# Selecting from crystals that contain molybdenum by volume per atom

Which of 12 crystals that contain molybdenum has a volume per atom of 11.85 Å³ within 0.10 Å³? The volume per atom is calculated with PET-OMat-S in UPET, one candidate at a time.

The table gives the known mean atomic mass of each candidate.

| candidate | structure | mean atomic mass (u) |
|---|---|---|
| Cr2Mo4CN | P-3m1 | 64.2 |
| VNi4Mo | Pmmn | 63.6 |
| Mo2C | CdI2 type | 68.0 |
| ZrHfMo2N4 | C2 | 64.7 |
| Zr2Mo3N5 | R-3m | 54.0 |
| WMoC | P3m1 | 97.3 |
| TiMoN | C2 | 52.6 |
| TiNiWMoGe8 | Pm | 80.6 |
| HfCo4Mo | F-43m | 85.0 |
| W3MoSi6Ge2 | C2/m | 80.1 |
| K2IrMoO6 | P4/mmm | 46.2 |
| Ti5MoC6 | C2/m | 33.9 |

The choice uses the trend found earlier for crystals that contain molybdenum: a higher mean atomic mass mostly comes with a larger volume per atom. The first candidate, W3MoSi6Ge2, gives 14.07 Å³. This is too high, so a crystal with a lower mean atomic mass follows: Zr2Mo3N5 (54.0 u), which gives 10.88 Å³. The straight line through the last two results reaches the target near a mean atomic mass of 61.9 u. The nearest candidate left is VNi4Mo (63.6 u), with 11.84 Å³. This is the crystal sought, and the search ends.